This search looks among 12 crystals of three elements for a density of 4.827 g/cm³ within 0.200 g/cm³. Candidates are taken one by one, and each is calculated with PBEsol in the unnamed code. The mean atomic mass of each candidate is already known and is listed below.

```
candidate,structure,mean atomic mass (u)
GaAl3N4,Amm2,25.84
AlCuO2,P6_3/mmc,30.63
AlNiPt,I4mm,93.58
ZnSiP2,P-4m2,38.85
GeSnTe2,Fd-3m,111.63
Hg2TeSe,P2,151.94
GaIn3Se4,Cmmm,91.26
SiGeO4,F-43m,27.45
HfTi3Se8,P1,79.49
Cr3MoAs4,P2/m,68.95
Ga3As2P,Cmc2_1,65.00
Mg2Zn3S5,R3m,40.51
```

The choice is guided by earlier results for crystals of three elements, in which a higher mean atomic mass mostly goes with a higher density. First, Hg2TeSe is calculated, with a result of 9.140 g/cm³. The result lies above the target, so we pick GaIn3Se4, whose mean atomic mass of 91.26 u is lower. Its result is 6.430 g/cm³. We next take Ga3As2P, whose mean atomic mass of 65.00 u is closest to the linear estimate of 55.37 u from the last two results. It gives 4.966 g/cm³. This matches the target of 4.827 g/cm³ within the tolerance, so this crystal is the one we were looking for, found after three runs.